## Search over strain along [100] under uniaxial stress for a set minimum direct gap in AlInSe2 (Cm)

Question: which strain along [100] under uniaxial stress brings the minimum direct gap of AlInSe2 (Cm) to 2.36 eV, within 0.02 eV? Method: PBE0@PBE in GPAW. The geometries used here come from an earlier relaxation with PBE+D3(BJ). Runs are available only at -2, -1, 0, +1 and +2 %.

The search starts at 0 %. The result there is 2.48 eV. The result is too high. With only one point, the direction is unknown. A second run at +1 % gives 2.35 eV.

The result meets the target within the tolerance. No further runs are needed. The setting for exactly 2.36 eV is about +0.92 %, by interpolation between runs.